This section searches for the biaxial strain in the (11-20) plane at which Al2PN (R3m) has a mean nearest-neighbour distance of 2.0103 Å, within 0.0010 Å. The runs use PET-OMat-S+D3(BJ) in UPET 0.3.1. No values are stored for settings other than -1, 0, +1 and +2 %.

At 0 %, the starting run gives 2.0221 Å.

The value so far is too high. Since stretching a crystal usually moves its atoms apart, the next run uses -1 %, which gives 2.0101 Å.

This is within the tolerance, so the search ends here.